Using PBEsol in VASP, we will search for the biaxial strain in the (001) plane at which the maximum zone-centre phonon frequency without LO shift of AlGa2Sb3 (I-4m2) comes to 344.01 cm⁻¹, allowing a deviation of 0.80 cm⁻¹. In this tutorial, the only settings we can run are -3, -2, -1 and 0 %.

As a first run, we take 0 %. This gives 327.55 cm⁻¹. Because we started at an extreme setting and the result was too low, there is only one direction left to go. Next comes -2 %, which gives 338.46 cm⁻¹. Using a straight line through the two latest results, the estimate is about -3.0 %. The closest setting we can use is -3 %, and it yields 343.94 cm⁻¹. Since this lies within the tolerance, no further runs are needed.